### Tuning the effective electron mass of TiCoSb (half-Heusler) by share of Ti replaced by Zr

The aim is to find the share of Ti replaced by Zr at which the effective electron mass of TiCoSb (half-Heusler) reaches 1.74 mₑ, within 0.02 mₑ. This is determined from r2SCAN calculations in the unnamed code. Only the following settings can be computed: 0, 25, 50, 75 and 100 %.

A first run at 0 % yields 2.02 mₑ.
The first run used the setting at one end of the range. Its value was too high. Only settings on one side are left, so 25 % is next. It gives 1.93 mₑ.
From a straight line through the two latest points, the target lies at about 78 %. At 75 %, the nearest setting, the result is 1.73 mₑ.
The result lies close enough to the target of 1.74 mₑ, so no further run is needed.

For reference, all runs are tabulated below in the order of execution.

| share replaced (%) | electron mass (mₑ) |
|---|---|
| 0 | 2.02 |
| 25 | 1.93 |
| 75 | 1.73 |